# Finding the pressure at which Li4HgGeO4 (C2/m) reaches a given density

In this exercise, the pressure is varied until the density of Li4HgGeO4 (C2/m) equals 5.8 g/cm³ within 0.1 g/cm³. The values are calculated with SevenNet-0 using SevenNet. The admissible settings for a run are 0, 3, 6 and 12 GPa. No other values can be treated.

At 0 GPa, the initial run gives 5.4 g/cm³.

Because pressure raises the density, a result that is too low tells us on which side of the current setting to look. The next run uses 6 GPa and yields 5.8 g/cm³. This lies within the tolerance of the target, and the search ends here after two runs.